**Screening crystals of space group Pm-3m for a crystal with a given mean nearest-neighbour distance**

The task is to pick, from 12 crystals of space group Pm-3m, a crystal with a mean nearest-neighbour distance of 2.45 Å within 0.04 Å. We calculate the mean nearest-neighbour distance with SCAN in GPAW, one candidate at a time.

The candidates and their known mean atomic mass are these:

\begin{tabular}{lr}
\hline
candidate & mean atomic mass (u) \\
\hline
K3SeF & 43.1 \\
GaAl3N4 & 25.8 \\
ZnNi3C & 50.7 \\
Na3AuO & 56.4 \\
Sc3TlC & 70.3 \\
As & 74.9 \\
Li3AuO & 46.8 \\
Y3TlC & 96.6 \\
Bi & 209.0 \\
YAg3B & 84.7 \\
YP6 & 39.2 \\
In & 114.8 \\
\hline
\end{tabular}

The choice is guided by a trend seen in earlier results for crystals of space group Pm-3m: a higher mean atomic mass mostly comes with a larger mean nearest-neighbour distance.

1. For ZnNi3C, the first candidate, the result is 2.01 Å.
2. Since the result is too low, we move to In, whose mean atomic mass of 114.8 u is higher. Its result is 3.01 Å.
3. From a linear estimate based on the last two candidates, a mean atomic mass of about 78.9 u should meet the target. The nearest remaining crystal is As, with 74.9 u, and its result is 2.69 Å.
4. Being above the target, this points to a lower mean atomic mass, so we try Na3AuO at 56.4 u. It yields 2.45 Å.

This crystal is the one we were looking for, found after four runs.